The bulk modulus of crystals of space group P3m1 that contain arsenic and the closest match to a target

A bulk modulus of 63 GPa, within 2 GPa, is the target for a search among 13 crystals of space group P3m1 that contain arsenic. The calculations use PET-OMat-S in UPET, one candidate after another.

The volume per atom of each candidate is known from earlier calculations and is listed below.

<table>
<tr><th>candidate</th><th>volume per atom (Å³)</th></tr>
<tr><td>Al4GaInAs6</td><td>24.526</td></tr>
<tr><td>AlGa2AsP2</td><td>21.767</td></tr>
<tr><td>AlGaInAs3</td><td>25.599</td></tr>
<tr><td>B3AsPN</td><td>10.597</td></tr>
<tr><td>Ga3AsPN</td><td>18.619</td></tr>
<tr><td>AlIn5Sb3As3</td><td>31.914</td></tr>
<tr><td>Al2AsP</td><td>22.159</td></tr>
<tr><td>Al2GaAs3</td><td>23.632</td></tr>
<tr><td>Al3AsPN</td><td>17.956</td></tr>
<tr><td>Ga2InAsN2</td><td>16.829</td></tr>
<tr><td>In2AsP</td><td>28.035</td></tr>
<tr><td>ScIn4SbAs5N</td><td>28.100</td></tr>
<tr><td>Al6As5P</td><td>23.081</td></tr>
</table>

The search is guided by a trend seen in earlier results for crystals of space group P3m1 that contain arsenic: where the volume per atom is larger, the bulk modulus is mostly lower. First comes Al2AsP. Its bulk modulus is 74 GPa. Too high, so the search moves to a larger volume per atom. The choice is Al4GaInAs6, with 24.526 Å³, which gives 62 GPa. The result lies within the tolerance, so this crystal is the one sought. The search took two runs.